Finding the biaxial strain in the (100) plane at which ZrHf3O8 (I-42m) reaches a given volume per atom

Calculations with PET-MAD-S 1.6 in UPET are used to find a biaxial strain in the (100) plane for ZrHf3O8 (I-42m). At that setting, the volume per atom should equal 11.43 Å³ within 0.04 Å³. Only the settings -1.5, 0, +1.5 and +3 % can be computed. Values between them are not available.

The first setting is 0 %. It gives 11.16 Å³. The current value is too low. We recall that stretching a crystal usually gives it more volume. This points to +3 % as the next setting, and the calculation gives 11.70 Å³. The last two runs define a straight line. It meets the target at roughly +1.5 %. The closest setting available is +1.5 %, with a result of 11.42 Å³. That value falls within the tolerance, and the search stops here.

All runs are collected in the following table. They appear in the order of calculation.

| strain (%) | volume per atom (Å³) |
|---|---|
| 0 | 11.16 |
| 3 | 11.70 |
| 1.5 | 11.42 |